**Search of crystals that contain titanium for a target formation energy**

Candidates: 10 crystals that contain titanium. The formation energy of each is calculated in turn with PBE in GPAW until one reaches −0.22 eV/atom within 0.03 eV/atom.

Mean nearest-neighbour distance for each candidate, from earlier calculations:

```
candidate    structure  mean nearest-neighbour distance (Å)
TiTaW2Si4         Pmm2                                 2.58
TiAu4S4          I-42m                                 2.45
Ti4CoNi3Si4         Pm                                 2.40
TiNb3SiC3         P3m1                                 2.25
TiAl2W          I4/mmm                                 2.76
TiW             P2_1/m                                 2.72
TiAl6Mo         P4/mmm                                 2.70
Ti2PdPtSiGe       Pmm2                                 2.56
ZrTiSe4           P2_1                                 2.59
LaTiSeO2        P4/mmm                                 2.30
```

Among crystals that contain titanium, mean nearest-neighbour distance and formation energy mostly rise together in earlier results: a larger mean nearest-neighbour distance goes with a higher formation energy. The search uses this.

Candidate 1: Ti4CoNi3Si4. Result: −0.83 eV/atom. To raise the value, a crystal with a larger mean nearest-neighbour distance is taken: TiTaW2Si4, at 2.58 Å. Its result is −0.22 eV/atom. This crystal satisfies the requirement, so no further candidates are checked. Total: two runs.